**Looking for the share of Zn replaced by Ag that gives ZnS (zinc blende) the wanted lattice parameter a**

This search looks for the share of Zn replaced by Ag that brings the lattice parameter a of ZnS (zinc blende) to 5.3493 Å (tolerance 0.0030 Å). Calculations use PBEsol in SIESTA. The available settings are limited to 0, 6.25, 12.5 and 25 %, and the answer must be sought among these.

Starting point 6.25 %, result 5.3638 Å. Above target. A second run at 12.5 % should show the direction. It gives 5.3821 Å.

Going by a linear estimate, about 1.3 %. The nearest setting is 0 %, giving 5.3475 Å. That is within the tolerance, so the search stops here after three runs.